**Selecting a crystal by its bulk modulus from among crystals that contain calcium**

Which of the 13 crystals that contain calcium reaches a bulk modulus of 26.1 GPa, within 5.0 GPa? The candidates are calculated in turn with SevenNet-l3i5, using SevenNet 0.13.0.

The formation energy of each candidate is known from earlier calculations and is listed in the following table.

```
candidate           structure  formation energy (eV/atom)
SrCaZr2O6                Imm2                      -3.229
Na4CaCS                 P-6m2                      -0.025
CaLaAlO4                 I4mm                      -3.192
Ca6SiSnO2              P4/mmm                      -1.550
Ca3Ga                   Fm-3m                      -0.147
Ca4TaPS8                 C2/m                      -1.263
CaCuH3       cubic perovskite                      -0.310
Ca2ZrTiO6                C2/m                      -3.169
CaSc2HfO6                  R3                      -3.440
CaZnCd2O4                P3m1                      -1.531
Ca2TiRuO6              P4/mmm                      -2.380
Ca3Hf4SnO12              Im-3                      -3.147
CaZrPd2Sn2                R3m                      -0.768
```

For crystals that contain calcium, earlier results indicate that a higher formation energy mostly goes with a lower bulk modulus, and the choice of candidates is guided by this.

The first candidate is Ca2ZrTiO6, and its bulk modulus comes out as 161.2 GPa. Too high. We move to a higher formation energy and take Ca3Ga, whose formation energy is -0.147 eV/atom. The result is 25.8 GPa. The result falls within the tolerance, and the search among the crystals stops here after two runs.